At which pressure does the density of ZrAg (P4/nmm) reach 9.09 g/cm³, within 0.04 g/cm³? I answer this with PBEsol calculations in VASP. The settings I can compute are limited to 0, 3, 6, 9 and 12 GPa.

My first run is at 12 GPa. It gives 9.26 g/cm³. So far the result is too high. Because pressure raises the density, the next run used 6 GPa. It gives 8.92 g/cm³. A linear estimate from the two latest runs gives about 9.0 GPa. The closest setting I can use is 9 GPa. It gives 9.10 g/cm³. That is within the tolerance, so the search ends here.